Matching a wanted elastic constant C12 within a set of crystals of three elements

The search covered 14 crystals of three elements, and the aim was an elastic constant C12 of 69 GPa, within 5 GPa. The elastic constant C12 was obtained for each candidate in turn with LDA in GPAW.

Previous calculations supplied the volume per atom of all candidates, which are set out in the following table.

```
candidate     structure  volume per atom (Å³)
LiGaSe2           I-42d                22.334
Al3SbAs2           P3m1                24.294
NaInF4             R-3m                11.981
TiGaCu2         Heusler                12.721
SrAgAs         P6_3/mmc                23.235
NiCu2Ag          P4/mmm                11.980
BaCa2Sb2          P-3m1                36.250
NiCu2Hg          P4/mmm                12.721
LiHgP      half-Heusler                18.088
GaInSb2           P-4m2                30.317
LuBSe3             R-3c                22.850
Li2InAu           F-43m                16.063
MnCrAl2         Heusler                12.486
Al2InAs3           P3m1                23.906
```

Among crystals of three elements, a larger volume per atom had mostly gone with a lower elastic constant C12 in earlier results. The choice of candidates followed this trend. For BaCa2Sb2, the first candidate, the elastic constant C12 was 28 GPa. This was too low, so a crystal with a smaller volume per atom was taken next: Al3SbAs2, whose volume per atom was 24.294 Å³. It gave 43 GPa. The value lay below the target. The next candidate therefore had a smaller volume per atom: LiGaSe2, with 22.334 Å³, which gave 30 GPa. The calculation for LiGaSe2 went against the rule of thumb and led away from the target. Evidently more than the volume per atom mattered. The search went on. As the value was below the target, Li2InAu was calculated next, having a smaller volume per atom, 16.063 Å³. It gave 66 GPa. This met the target: Li2InAu gave 66 GPa, and no further candidates were needed.